Search for the biaxial strain in the (100) plane that brings the in-plane stress of GaIn3As2N2 (P-4m2) to 1.79 GPa, within 0.20 GPa, using MACE-MPA-0 calculations in MACE 0.3.16. Possible settings for the runs: -2, -1, +1 and +2 % only.

At −2 % the result is −1.93 GPa. The result is too low, and more stretching needs more tensile stress. Moved to +1 % accordingly, which gives 0.90 GPa. From a linear estimate the target lies at about +1.9 %. The run at +2 %, as near as is available, gives 1.75 GPa. This is close enough to 1.79 GPa, so the search ends here, after three runs.

For reference, the full list of runs, in the sequence they were done:

| strain (%) | in-plane stress (GPa) |
|---|---|
| −2 | −1.93 |
| 1 | 0.90 |
| 2 | 1.75 |